Task: find the share of N replaced by S at which Zr2HfTi3N6 (Cm) has a lattice parameter c of 6.3737 Å ± 0.0200 Å, using r2SCAN in the unnamed plane-wave code. Runs can be done only at 0, 4.17, 8.33 and 16.67 %.

The first run, at 8.33 %, gives 6.3232 Å. That is too low, and one run does not show which way to go, so a second run follows at 4.17 %: 6.2820 Å. From a straight line through the last two points, the target lies at about 13.4 %. At 16.67 %, the nearest available setting, the run gives 6.4332 Å. Result: no suitable setting. The target 6.3737 Å falls between the results of the adjacent settings 8.33 % and 16.67 %, both outside the tolerance. Best is 8.33 %, with 6.3232 Å, and a linear estimate gives about 12.2 %.